The target was a density of 3.93 g/cm³, within 0.02 g/cm³, for Ge2Se6C (C222), to be reached by choosing the pressure. The calculations were done with LDA in SIESTA. The calculations could be set up only at the following settings: 0, 1.5, 3 and 4.5 GPa.

A first run was made at 1.5 GPa, giving 4.09 g/cm³.

The value so far was too high. Since pressure raises the density, the next run used 0 GPa, which gave 3.93 g/cm³. Since this lay within the tolerance, the search was complete.